## The surface energy of films with (11-20) faces that contain oxygen and a search for a target value

This part looks for a crystal among 11 films with (11-20) faces that contain oxygen whose surface energy is 2.04 J/m², with a tolerance of 0.04 J/m². Candidates are calculated one after the other with LDA, using Quantum ESPRESSO. Earlier calculations give the mean nearest-neighbour distance for every candidate, as shown in the following table.

| candidate | crystal structure | film | mean nearest-neighbour distance (Å) |
|---|---|---|---|
| AlGaO3(11-20) | R3c | 7.3 Å | 1.834 |
| NaNbO3(11-20) | R3c | 5.4 Å | 1.951 |
| ZnCdO2(11-20) | R3m | 8.3 Å | 1.947 |
| KScO2(11-20) | R-3m | 7.9 Å | 2.170 |
| GaAgO2(11-20) | P3m1 | 4.6 Å | 1.899 |
| LiTaO3(11-20) | R3c | 10.2 Å | 1.884 |
| CoPdO2(11-20) | R-3m | 8.4 Å | 1.867 |
| LiGaO2(11-20) | R-3m | 5.8 Å | 1.887 |
| ScAlO3(11-20) | R3c | 5.0 Å | 1.860 |
| Al2CO(11-20) | P-6m2 | 6.9 Å | 1.910 |
| RbScO2(11-20) | R-3m | 8.0 Å | 2.205 |

Earlier results for films with (11-20) faces that contain oxygen show that those with a larger mean nearest-neighbour distance mostly have a lower value of the surface energy. This was used to guide the choice of candidates. Starting with LiGaO2(11-20), the surface energy comes out as 1.83 J/m². This is too low, so the next candidate has a smaller mean nearest-neighbour distance: AlGaO3(11-20), with 1.834 Å. It gives 2.03 J/m². This is within the tolerance of the target, so this crystal is the one that was looked for.